Among 14 crystals that contain phosphorus, we looked for a minimum direct gap of 0.393 eV, within 0.060 eV. The minimum direct gap was computed with rSCAN in GPAW for one candidate at a time. Before these calculations, the structures were relaxed with PBEsol. Below, the candidates are listed with their known mean atomic mass.

```
candidate	structure	mean atomic mass (u)
Al4SbAs2P	Cm	51.31
In3As2P	I-4m2	87.55
Al2AsP	R3m	39.96
AlGaInP3	P3m1	50.74
AlGa2Sb2P	I-4m2	73.49
Ga8AsP7	R3	53.10
Ga4Sb2AsP	Cm	78.54
AlGa2PN2	I-4m2	37.57
Al4AsP3	Cm	34.47
Ga3InAs3P	Pm	72.47
Al4Sb2AsP	Pm	57.17
AlIn2AsP2	I-4m2	65.58
Al3Ga3AsP5	P3m1	43.33
Al4BiSbP2	Pmm2	62.58
```

Earlier results for crystals that contain phosphorus show that those with a higher mean atomic mass mostly have a smaller minimum direct gap. We used this to guide the choice.

We began with AlGa2PN2, which gives 0.797 eV.

The result exceeds the target. AlGaInP3, with its higher mean atomic mass of 50.74 u, gives 1.548 eV.

For AlGaInP3, the value went the wrong way. The mean atomic mass alone does not decide the result. To lower the result, we chose Ga4Sb2AsP, whose mean atomic mass is higher (78.54 u). This gives 0.630 eV.

The linear estimate for the mean atomic mass is 85.72 u. Among those left, In3As2P is closest, at 87.55 u. Its value is 0.386 eV.

It is therefore the crystal we were looking for. The search took four runs.